Search of crystals that contain selenium by minimum direct gap

Among 11 crystals that contain selenium, which one has a minimum direct gap of 2.09 eV, within 0.03 eV? Calculations with LAK in VASP 6.6.1 check one candidate at a time. All structures had been relaxed with PBE+D3(BJ) first. That is a different method from the one used here. The table below gives the known mean atomic mass of each candidate.

| candidate | structure | mean atomic mass (u) |
|---|---|---|
| Sn3Se5S | R3 | 87.0 |
| MoSeS | Cm | 69.0 |
| WMoSe4 | Pmmn | 99.3 |
| HfSnSe4 | P-3m1 | 102.2 |
| Sc2SeS2 | P-3m1 | 46.6 |
| ZrHf3Se5S3 | P3m1 | 93.1 |
| MoSeS | P6_3mc | 69.0 |
| SnSe2 | CdI2 type | 92.2 |
| Al4Se3S | P3m1 | 47.1 |
| W2Se3S | Cm | 106.1 |
| P2Se3 | P2_1/c | 59.8 |

For crystals that contain selenium, those with a higher mean atomic mass mostly have a smaller minimum direct gap. This guides the choice. The calculation for MoSeS (Cm) comes first. It gives a minimum direct gap of 1.33 eV. Too low. Next is Al4Se3S, whose mean atomic mass is lower (47.1 u). The result is 3.07 eV. A linear estimate from the last two results gives a mean atomic mass of about 59.4 u. The closest remaining candidate is P2Se3 (59.8 u). Its result is 2.11 eV. This crystal fits. The search stops here.